### Matching a target gap between filled and empty levels within carbon-doped crystals

Using rVV10 in the unnamed code, we calculate the gap between filled and empty levels of 9 carbon-doped crystals one by one until one comes within 0.030 eV of 0.615 eV.

Earlier calculations give the change in volume per atom for each candidate:

| candidate | crystal structure | defect | change in volume (%) |
|---|---|---|---|
| AlB6N7 | R3 | C-doped, cell of 56 atoms | 1.034 |
| InSe | R3m | C-doped, cell of 28 atoms | -3.465 |
| MoS2 | P6_3/mmc | C-doped, cell of 24 atoms | -0.576 |
| TiPBr | P3m1 | C-doped, cell of 27 atoms | -2.105 |
| AgNO2 | Imm2 | C-doped, cell of 32 atoms | -0.155 |
| As2S3 | C2/m | C-doped, cell of 30 atoms | 0.303 |
| BN | R3m | C-doped, cell of 64 atoms | 0.396 |
| GeSe | Pnma | C-doped, cell of 32 atoms | -0.944 |
| MoSe2 | P6_3/mmc | C-doped, cell of 24 atoms | -0.999 |

For carbon-doped crystals, earlier results suggest that the change in volume per atom and the gap between filled and empty levels tend to rise together: a larger change in volume per atom mostly means a larger gap between filled and empty levels. That guides which candidate to try.

First up is C-doped As2S3, with a gap between filled and empty levels of 0.000 eV.

The result is below the target, so we move to a larger change in volume per atom and try C-doped AlB6N7, at 1.034 %. It gives 1.092 eV.

A linear estimate from the last two results points to a change in volume per atom of roughly 0.715 %. The closest remaining candidate is C-doped BN, at 0.396 %, which gives 0.618 eV.

So this crystal matches within the tolerance, and the search stops here.